Finding the biaxial strain in the (001) plane that gives Pt4Si3Ge (Pm) the wanted density

Which biaxial strain in the (001) plane gives Pt4Si3Ge (Pm) a density of 12.145 g/cm³, within 0.040 g/cm³? Calculations with PBE in VASP settle this. We can run the calculations only at -3, -1.5, 0, +1.5 and +3 %.

At 0 %, the first calculation yields 12.345 g/cm³.

The current value is too high. Physics tells us that stretching a crystal usually lowers its density. On that basis we pick +1.5 % next and get 12.158 g/cm³. That is within the tolerance, so no further runs are needed.